This section describes a search for the biaxial strain in the (001) plane at which the calculated mean nearest-neighbour distance of Os2Si3 (Pbcn) equals 2.35 Å within 0.01 Å. All runs used PBEsol as implemented in VASP. Runs are available at -1.5, 0, +1.5 and +3 % and at no other settings.

At 0 %, the calculated value is 2.37 Å. Given that stretching a crystal usually moves its atoms apart, and that the value found so far is too high, the search continues at -1.5 %. The result there is 2.35 Å. This meets the target within the tolerance, and the search is therefore complete.